Among 9 crystals of the Cu3Au type that contain cobalt, we look for one with an elastic constant C44 of 132.4 GPa within 3.0 GPa, calculating candidates one at a time with SevenNet-l3i5 in SevenNet. The mean nearest-neighbour distance of each candidate, known from earlier calculations, is listed below.

<table>
<tr><th>candidate</th><th>mean nearest-neighbour distance (Å)</th></tr>
<tr><td>TiCo3</td><td>2.547</td></tr>
<tr><td>HfCo3</td><td>2.636</td></tr>
<tr><td>Co3Pt</td><td>2.583</td></tr>
<tr><td>FeCo3</td><td>2.509</td></tr>
<tr><td>CoNi3</td><td>2.484</td></tr>
<tr><td>TaCo3</td><td>2.575</td></tr>
<tr><td>Al3Co</td><td>2.677</td></tr>
<tr><td>CoPd3</td><td>2.739</td></tr>
<tr><td>ZrCo3</td><td>2.654</td></tr>
</table>

Previous results for crystals of the Cu3Au type that contain cobalt link a larger mean nearest-neighbour distance mostly to a lower elastic constant C44, and the choice is based on this.

The first candidate, Al3Co, gives 50.3 GPa.

Being too low, the result calls for a smaller mean nearest-neighbour distance. FeCo3, with 2.509 Å, gives 133.7 GPa.

This result is within tolerance of the target, so this is the crystal sought.